This section searches 13 crystals of space group Pm-3m for a longitudinal speed of sound of 10.185 km/s within 0.300 km/s, calculating one candidate after another with MACE-MPA-0 in MACE.

The table lists the mean nearest-neighbour distance of each candidate as obtained in earlier calculations.

| candidate | mean nearest-neighbour distance (Å) |
|---|---|
| Y4Bi3Sb | 3.1580 |
| Y4BiSb3 | 3.1259 |
| Hf3TiN4 | 2.2400 |
| Sc3AlN4 | 2.2158 |
| MgCu3O4 | 2.1187 |
| Hf3MoC4 | 2.2870 |
| HfTa3C4 | 2.2540 |
| Ta4SiC3 | 2.3131 |
| Ba3PbO | 2.9961 |
| SnPb3Te4 | 3.2634 |
| Zr4C3N | 2.3440 |
| Ti4C3N | 2.1557 |
| Hf4C3N | 2.3039 |

Earlier results for crystals of space group Pm-3m show that those with a larger mean nearest-neighbour distance mostly have a lower longitudinal speed of sound. This guides the choice of the next candidate.

The first candidate is Ba3PbO, with a longitudinal speed of sound of 3.145 km/s.

The result falls short of the target. The next candidate has a smaller mean nearest-neighbour distance: Ti4C3N (2.1557 Å), giving 10.664 km/s.

From a straight line through the two latest results, the mean nearest-neighbour distance sought is about 2.2092 Å, so Sc3AlN4, whose mean nearest-neighbour distance of 2.2158 Å is nearest among those remaining, is calculated next. It gives 10.145 km/s.

This is the crystal sought. The search is complete after three runs.